### A search through crystals that contain aluminium for a specific density

The question is which of 9 crystals that contain aluminium has a density of 3.51 g/cm³, within 0.20 g/cm³. The density is calculated with LDA in VASP 6.6.1, one candidate at a time.

For each candidate the mean atomic mass is already available:

| candidate | structure | mean atomic mass (u) |
|---|---|---|
| ScAl3 | I4/mmm | 31.48 |
| Al3InN4 | Cm | 31.47 |
| Al3Pt2 | P-3m1 | 94.22 |
| AlFe3 | Fm-3m | 48.63 |
| Y2AlSi2 | Immm | 52.19 |
| NaAl | CsCl type | 24.99 |
| ScAl3N4 | Imm2 | 22.74 |
| ZrAl3N4 | P4/mmm | 28.52 |
| Al3Cu | P4/mmm | 36.12 |

Earlier results for crystals that contain aluminium show that those with a higher mean atomic mass mostly have a higher density. That is a useful guide when choosing the next candidate. The first candidate is Al3Pt2, and its density comes out at 10.04 g/cm³. We are above the target, so I chose Al3Cu, which has a lower mean atomic mass (36.12 u). The calculation gives 4.18 g/cm³. Fitting a straight line to the last two results gives a mean atomic mass of about 29.48 u. The remaining candidate closest to that is ZrAl3N4 (28.52 u), and it comes out at 5.07 g/cm³. So ZrAl3N4 didn't follow the trend. Its result is further off, and the mean atomic mass is evidently not all that counts. To bring the value down, the next candidate needs a lower mean atomic mass. That is ScAl3N4, with 22.74 u, which gives 3.63 g/cm³. So this crystal is the one, found after four runs.